### The thickness of a film with (11-20) faces at which MgNiO2 (R-3m) reaches a target maximum atomic spin moment

We want to find the thickness of a film with (11-20) faces at which the maximum atomic spin moment of MgNiO2 (R-3m) reaches 1.48 μB, within 0.02 μB. We answer this with calculations using PBEsol in Quantum ESPRESSO 7.5. The runs are limited to 4.5, 6, 7.4 and 8.9 Å.

We begin with a run at 4.5 Å. It gives 1.07 μB. The search started at one end of the range, and the result was too low. That leaves only the settings on one side. I chose 6 Å for the next run. The result was 1.33 μB. The last change was in the right direction. It was not enough, so we go on to 7.4 Å. This gives 1.47 μB. This is within the tolerance, and the search is finished.

Every run from the steps above appears in the table below, with the first run at the top.

```json
[
  {"thickness (Å)": 4.5, "max. spin moment of an atom (μB)": 1.07},
  {"thickness (Å)": 6, "max. spin moment of an atom (μB)": 1.33},
  {"thickness (Å)": 7.4, "max. spin moment of an atom (μB)": 1.47}
]
```